The mean nearest-neighbour distance of HfO2 (P4_2/nmc) as a function of the thickness of a film with (100) faces

Using MACE 0.3.16 with MACE-MPA-0, we search for the thickness of a film with (100) faces at which the mean nearest-neighbour distance of HfO2 (P4_2/nmc) equals 2.0410 Å to within 0.0020 Å. Only the following settings can be computed: 3.6, 7.1, 10.7 and 14.2 Å.

We begin at 10.7 Å, which gives 2.0373 Å. This is too low, and a single run does not tell us which way to go, so we make a second run at 7.1 Å. It gives 2.0245 Å. That took us further from the target, so we try 14.2 Å instead, on the other side, and obtain 2.0417 Å. This is within the tolerance, so the search ends here.